Task: set the pressure so that the volume per atom of TiCo2Mo2Si3 (Cmcm) is 12.711 Å³, within 0.020 Å³. Method: PET-MAD-S 1.6. Program: UPET 0.3.1. Calculations can be done at 0, 2, 4 and 6 GPa and at no other setting.

Run 1 is at 0 GPa. It gives 13.066 Å³.

Result so far: too high. From physics, pressure lowers the volume per atom. The search therefore continues with 4 GPa, which gives 12.819 Å³.

A linear estimate from the last two runs gives about 5.7 GPa. The run is made at 6 GPa, the nearest setting. Result: 12.704 Å³.

This is within the tolerance. The search ends.

Below is the full list of runs, in the order they were carried out.

| pressure (GPa) | volume per atom (Å³) |
|---|---|
| 0 | 13.066 |
| 4 | 12.819 |
| 6 | 12.704 |